# A hunt through crystals that contain strontium for a given mean nearest-neighbour distance

Which of 10 crystals that contain strontium has a mean nearest-neighbour distance of 2.67 Å, within 0.03 Å? We calculate the mean nearest-neighbour distance for one candidate at a time, with PET-OMAD-S in UPET. For each candidate, the table shows its known mean atomic mass.

| candidate | mean atomic mass (u) |
|---|---|
| SrSnP (P4/nmm) | 79 |
| BaSrZr2O6 (Amm2) | 50 |
| Sr6SeCN2 (P4/mmm) | 64 |
| Cs2SrSnCl6 (P4/mmm) | 68 |
| SrCaSn2O6 (P4/mmm) | 46 |
| BaSr3Cl8 (Pm-3m) | 57 |
| Sr2MgTeO6 (Fm-3m) | 42 |
| SrPt2 (cubic Laves) | 159 |
| SrCaZn4P4 (C2/m) | 51 |
| SrZn2Ag2 (I4/mmm) | 87 |

Earlier results for crystals that contain strontium show a pattern. Those with a higher mean atomic mass mostly have a larger mean nearest-neighbour distance. This guides the choice of the next candidate.

1. The first candidate is Sr2MgTeO6. Its mean nearest-neighbour distance comes out at 2.14 Å.
2. That falls short. Next is SrZn2Ag2, whose mean atomic mass is higher at 87 u. The calculation yields 2.72 Å.
3. A linear estimate puts the ideal mean atomic mass at about 83 u. Among those left, SrSnP is nearest with 79 u. It gives 2.65 Å.

That matches the target of 2.67 Å. The search ends here, after three runs.